## Search over share of Ga replaced by Al for a specified band gap of GaP (wurtzite)

Using HSE06@PBE in GPAW, runs on GaP (wurtzite) are made at several values of share of Ga replaced by Al until the band gap comes to 2.661 eV, within 0.030 eV. Structural relaxation was carried out separately, with PBE, before the present calculations. It should be recorded that runs were possible at 0, 33.3, 66.7, 83.3 and 100 % and at no other settings.

The first run, at 0 %, gave 2.026 eV.

Because the first run was made at the extreme setting and its result was too low, the search can proceed in one direction only. The run at 66.7 % followed and gave 2.433 eV.

The result moved towards the target without reaching it. A run further on, at 83.3 %, gave 2.455 eV.

The last step went in the right direction but not far enough. The next run, at 100 %, gave 2.681 eV.

The result agrees with the target of 2.661 eV within the tolerance, so no further runs are needed. The search took four runs.

Interpolation between the runs places exactly 2.661 eV near 98.5 %.